## Cs2CuBiCl6 (Fm-3m): control of the density by variation of the pressure

The pressure at which the density of Cs2CuBiCl6 (Fm-3m) reaches 5.2 g/cm³, within 0.1 g/cm³, is determined from calculations with PBEsol in the unnamed plane-wave code. The settings accessible to the calculations are restricted to 0, 2, 4 and 8 GPa.

Starting at 0 GPa, the calculation yields 4.5 g/cm³. It is known that pressure raises the density. With the value so far too low, 4 GPa was therefore calculated next, giving 4.9 g/cm³. The last two runs define a straight line that meets the target near 7.0 GPa. The closest setting that can be used is 8 GPa, which gives 5.2 g/cm³. This result meets the target within the tolerance. The search was accordingly concluded, three runs having been made in all.